# Finding a crystal with a chosen band gap among crystals that contain scandium

The aim is to find, among 12 crystals that contain scandium, one whose band gap comes to 1.0 eV, within 0.2 eV. I ran PBEsol in Quantum ESPRESSO for one candidate at a time.

Here are the candidates with their volume per atom, as found in earlier calculations:

| candidate | structure | volume per atom (Å³) |
|---|---|---|
| Sc3AlIn2N6 | Pmm2 | 11.211 |
| Y2Sc3N5 | R-3m | 12.381 |
| ScGaN2O8 | P-4 | 12.000 |
| Sc3InO6 | Cm | 12.184 |
| Y2ScAlN4 | P2/m | 12.078 |
| Sc3Al2GaN6 | Amm2 | 11.709 |
| ScTi | Pmma | 19.773 |
| LaSc2S3 | Immm | 19.597 |
| LaScHf2O7 | C2 | 15.520 |
| Sc2ZrAs2S2 | Pmmm | 20.623 |
| ScSb5O12 | R-3m | 13.201 |
| ScAl3 | Cu3Au type | 16.834 |

For crystals that contain scandium, the earlier data suggest a pattern: the volume per atom and the band gap mostly move in opposite directions. So when I needed a smaller band gap, I looked at candidates with a larger volume per atom.

For the first candidate, Y2ScAlN4, I obtained 0.2 eV. Since the result was too low, the next candidate needed a smaller volume per atom. I chose Sc3AlIn2N6, with 11.211 Å³, and got 1.0 eV. The value is close enough to 1.0 eV, so this crystal is the one I wanted, found after two runs.